Finding the biaxial strain in the (100) plane that gives Ga8As3P5 (Pm) the wanted minimum direct gap

We look for the biaxial strain in the (100) plane that gives Ga8As3P5 (Pm) a minimum direct gap of 0.712 eV, within 0.010 eV. Each run is a revPBE calculation in GPAW. You can run the calculation at 0, +0.5, +1 and +1.5 %, but at no other setting.

At 0 %, the first run gives 0.814 eV. The result of the first run, at an end setting, is too high. This leaves settings on one side only. So +1 % is the next choice. It gives 0.712 eV. With 0.712 eV at +1 %, the target is met. In total we made two runs.